Tuning the pressure of Ag2O (Pn-3m) by isotropic strain

Aim: find the isotropic strain at which Ag2O (Pn-3m) has a pressure of -6.2 GPa (tolerance 0.2 GPa). Method: PBEsol, run in the unnamed code. The available settings are +0.6, +1.2, +1.8, +2.4 and +3 %. No runs are possible between or beyond them.

Run 1, at +1.8 %, gives -4.1 GPa. The result is too high, and compressing the lattice raises the pressure. Moved to +3 % accordingly, which gives -6.2 GPa. This is close enough to -6.2 GPa, so the search ends here, after two runs.